Dependence of the lattice parameter a of NiGe (Pnma) on share of Ge replaced by Si

We determine the share of Ge replaced by Si at which the lattice parameter a of NiGe (Pnma) reaches 5.413 Å, within 0.007 Å, using PET-OMat-S calculations in UPET 0.3.1. Calculations are available only at 0, 25, 50, 75 and 100 %.

A first run at 50 % returns 5.324 Å.

Since the result falls short of the target and the direction of change is not yet known, a second run follows at 100 %, yielding 5.273 Å.

The last step moved in the wrong direction, so the next run is at 0 %, on the other side. It gives 5.418 Å.

The target of 5.413 Å is thus met within the tolerance, and the search stops here.

The runs described above are listed below in the order in which they were made.

```
share replaced (%),a (Å)
50,5.324
100,5.273
0,5.418
```